# Screening of crystals of space group P-42m for a given band gap

This section searches 8 crystals of space group P-42m for a band gap of 1.92 eV ± 0.08 eV. Calculations use PBE in CP2K 2026.2, one candidate at a time.

The volume per atom of each candidate is known from earlier calculations:

```
candidate   volume per atom (Å³)
TiSi2Ge4Sn                 24.74
Zr2HfTiO8                  11.05
ZnGa2S4                    21.38
Y2GaInN4                   16.20
Zr3HfSe8                   24.26
MgZn5As4                   21.85
Al2InBN4                   10.51
YAl2InN4                   13.72
```

In earlier results for crystals of space group P-42m, volume per atom and band gap mostly move in opposite directions: a larger volume per atom means a smaller band gap. This informs which candidate is tried.

First calculated: TiSi2Ge4Sn, with a band gap of 0.00 eV. Below target. A candidate with a smaller volume per atom is taken: Y2GaInN4, volume per atom = 16.20 Å³, giving 0.43 eV. Since the value is below the target, Al2InBN4 is chosen for its smaller volume per atom (10.51 Å³). Result: 1.98 eV. The crystal sought has been found, after three runs.